Question: at which biaxial strain in the (0001) plane does the mean nearest-neighbour distance of Ti6AlSiC4 (P-6m2) reach 2.2002 Å, within 0.0009 Å? Calculations with MACE-MPA-0 in MACE 0.3.16 answer it. Runs can be made only at -2.25, -1.5, -0.75 and 0 %. Settings in between cannot be run.

Start at 0 %. Result: 2.2185 Å. Because stretching a crystal usually moves its atoms apart and the current value is too high, the next setting to try is -0.75 %. This yields 2.2122 Å. A straight line through the last two runs reaches the target at about -2.18 %. The nearest available setting is -2.25 %. It gives 2.2000 Å. The result is close enough to the target 2.2002 Å. No further run is needed.